We look for a crystal with a band gap of 1.39 eV, allowing 0.08 eV. There are 14 candidates, all crystals of space group P1. The calculations use PBE in VASP 6.6.1, one candidate at a time.

Each candidate's mean atomic mass is known in advance. It is given below.

```
candidate      mean atomic mass (u)
Ca4Zr4S7O5                       41
ZrHfNbNiSi4                      67
YInSiGeO7                        38
AlGaIn2Sb2As2                    90
Ga4SeS5                          52
Ta2Nb2As3P                      100
AlGa2In3N6                       50
Sc2GaInN4                        41
GeSnSb4Te8                      121
Sc2Nb2AgAu                       97
Si2GeSn3Se12                     80
AlGaIn2Sb4                      102
Al3Ga3AsP5                       43
Li2AsPSe4                        54
```

Among crystals of space group P1, earlier results link mean atomic mass and band gap. A higher mean atomic mass mostly means a smaller band gap. We pick candidates on that basis. We begin with Sc2Nb2AgAu and get 0.00 eV. Too low. Next is Ga4SeS5, whose mean atomic mass is lower (52 u). The result is 1.41 eV. The result meets 1.39 eV. This is the crystal we sought, found after two runs.